Which of the crystals of space group I4mm has the wanted formation energy

I search 16 crystals of space group I4mm for a formation energy of −1.6634 eV/atom, within 0.0700 eV/atom. Each candidate gets its own MACE-MPA-0 calculation in MACE.

I start from the known mean atomic mass of the candidates, listed here.

\begin{tabular}{lr}
\hline
candidate & mean atomic mass (u) \\
\hline
YScPdO4 & 43.5 \\
Sr4Bi3Sb4P & 124.6 \\
BaCa2PbBiSbS & 112.5 \\
Ti3W4 & 125.6 \\
ZrHfCu & 111.1 \\
TaMo3Si4Ge4 & 72.6 \\
YSc3AlN5 & 32.1 \\
NiPt3Si4 & 94.5 \\
HfFeCu6Sb4 & 91.9 \\
SrPd2BiP & 108.1 \\
Ca2Pb2BiSbS & 122.5 \\
Ca4SbPO & 47.0 \\
YSc3InN5 & 40.9 \\
YSc3GaN5 & 36.4 \\
ScGaInAs3 & 75.7 \\
CeIrSi3 & 83.3 \\
\hline
\end{tabular}

Among crystals of space group I4mm, a higher mean atomic mass mostly goes with a higher formation energy, according to earlier results. That guides which candidate I try. The first candidate is TaMo3Si4Ge4, with a formation energy of −0.2973 eV/atom. Too high, so I move to a lower mean atomic mass. YSc3AlN5 has 32.1 u and comes out at −1.6271 eV/atom. It falls within the tolerance, so this crystal is the one, found after two runs.